We have 14 crystals that contain silicon and want one whose formation energy is −0.59 eV/atom, give or take 0.10 eV/atom. The formation energy is calculated with PBE+U in VASP, one candidate at a time.

The table gives the known mean atomic mass of each candidate.

| candidate | mean atomic mass (u) |
|---|---|
| KVSiO4 (P6_3) | 26.02 |
| LiMnSi2O6 (C2/c) | 21.40 |
| GdLu2Fe7Si2 (P6_3/mmc) | 79.52 |
| Li2MnSi2O6 (C2/c) | 20.09 |
| RbFeSiO4 (Pna2_1) | 33.34 |
| GdMo4Si2 (P4_2/mnm) | 85.32 |
| NiAgSi2O6 (C2/c) | 31.87 |
| VAgSi2O6 (C2/c) | 31.10 |
| Mn2SiO5 (Cmc2_1) | 27.24 |
| Li5FeSi2O8 (C2) | 17.17 |
| EuAu5Si3 (Cmcm) | 135.67 |
| Gd5Si3C (P6_3/mcm) | 98.06 |
| Ba2FeSi2O7 (P-42_1m) | 41.56 |
| Gd2Co5Si8 (P-3m1) | 55.59 |

We lean on earlier results for crystals that contain silicon, in which a higher mean atomic mass mostly goes together with a higher formation energy.

The search opens with VAgSi2O6. Its formation energy is −2.60 eV/atom.

The result is below the target, so the next pick has a higher mean atomic mass. That is GdMo4Si2, with 85.32 u, and it gives −0.25 eV/atom.

The straight line through the last two results reaches the target at a mean atomic mass of about 77.48 u, so GdLu2Fe7Si2, with 79.52 u, is next. It comes out at −0.37 eV/atom.

The value is too high, so we went for Gd2Co5Si8, which has a lower mean atomic mass of 55.59 u. It gives −0.62 eV/atom.

This crystal meets the target of −0.59 eV/atom, which completes the search.